## Which of the films that contain titanium meets the density of states near the Fermi level requirement

Goal: pick, from 16 films that contain titanium, a crystal with a density of states near the Fermi level of 1.27 states/eV per atom within 0.04 states/eV per atom. The density of states near the Fermi level comes from PBE runs in VASP 6.6.1, one candidate at a time. The following table gives the mean nearest-neighbour distance of the candidates, taken from earlier calculations.

| candidate | crystal structure | film | mean nearest-neighbour distance (Å) |
|---|---|---|---|
| Ti4NbN5(001) | Immm | 22.8 Å | 2.0909 |
| TiNi4W(100) | C2/m | 3.9 Å | 2.5770 |
| HfTiRe2(010) | – | 9 Å, Hf at the surface | 2.6510 |
| TiAl(110) | P4/mmm | 6.0 Å | 2.7933 |
| TiPdGe(10-10) | P-62m | 15.4 Å | 2.5718 |
| TiSi(110) | rock salt | 5.4 Å | 2.5041 |
| TiCo(110) | CsCl type | 6.3 Å | 2.4970 |
| TiAl2(001) | I4_1/amd | 18.2 Å | 2.7357 |
| TiIrO4(100) | I-4m2 | 3.9 Å | 1.8750 |
| TiMo(001) | – | 10 Å, Ti at the surface | 2.5674 |
| Ti3Al2Cu(001) | P2/m | 6.8 Å | 2.6194 |
| TiCu(100) | P4/nmm | 7.8 Å | 2.5779 |
| TiCuGe(100) | Cmcm | 3.8 Å | 2.5558 |
| TiW2(100) | Fmmm | 6.3 Å | 2.6266 |
| TiCrO4(010) | Cmmm | 13.0 Å | 1.8806 |
| ZrHfTiN3(010) | Imm2 | 4.5 Å | 2.1717 |

Among films that contain titanium, those with a larger mean nearest-neighbour distance mostly have a higher density of states near the Fermi level, according to earlier results. We use this to choose the next candidate. The first candidate is TiCu(100), with a density of states near the Fermi level of 1.00 states/eV per atom. Too low. The next choice is TiAl(110), with a larger mean nearest-neighbour distance of 2.7933 Å, and it returns 1.26 states/eV per atom. This crystal meets the target of 1.27 states/eV per atom, so the search ends after two runs.